### Locating a given cohesive energy among crystals that contain phosphorus

Out of 12 crystals that contain phosphorus, the search looks for one with a cohesive energy of 3.45 eV/atom ± 0.09 eV/atom. Each candidate is calculated in turn with r2SCAN in VASP 6.6.1. The crystal structures were relaxed beforehand with HSE06. Listed below is the mean atomic mass of each candidate, which is known beforehand.

<table>
<tr><th>candidate</th><th>mean atomic mass (u)</th></tr>
<tr><td>Cu3P (ReO3 type)</td><td>55</td></tr>
<tr><td>PNO (I2_12_12_1)</td><td>20</td></tr>
<tr><td>Na3P (ReO3 type)</td><td>25</td></tr>
<tr><td>Ga2SbP (P-4m2)</td><td>73</td></tr>
<tr><td>ZnGeP2 (P-4m2)</td><td>50</td></tr>
<tr><td>ZnSiP2 (P-4m2)</td><td>39</td></tr>
<tr><td>GaP (zinc blende)</td><td>50</td></tr>
<tr><td>B2AsP (Cm)</td><td>32</td></tr>
<tr><td>AlB2SbP2 (P3m1)</td><td>39</td></tr>
<tr><td>B4AsP3 (Cm)</td><td>26</td></tr>
<tr><td>ZnInPTe (R3m)</td><td>85</td></tr>
<tr><td>BP (wurtzite)</td><td>21</td></tr>
</table>

The search draws on a tendency seen in earlier results for crystals that contain phosphorus, where those with a higher mean atomic mass mostly have a lower cohesive energy.

1. The search starts with B2AsP, which gives 4.92 eV/atom.
2. As the result exceeds the target, the next candidate should have a higher mean atomic mass. Cu3P, with 55 u, yields 3.50 eV/atom.

The result is close enough to 3.45 eV/atom, so this is the crystal that was looked for. The search took two runs.